For Te (P3_121), we want the pressure that gives a basal-plane thermal expansion coefficient at 300 K of 30 ×10⁻⁶/K within 1 ×10⁻⁶/K. Calculations with r2SCAN in VASP 6.6.1 settle this. Runs are possible only at the following settings: 0, 0.5, 1 and 1.5 GPa.

The first run, at 0 GPa, gives 48 ×10⁻⁶/K. An extreme setting was used first, and the result was too high. The remaining candidates all lie on one side of it. Next is 1 GPa, with a result of 30 ×10⁻⁶/K. This meets the target of 30 ×10⁻⁶/K within the tolerance, so no further runs are needed. In total the search took two runs.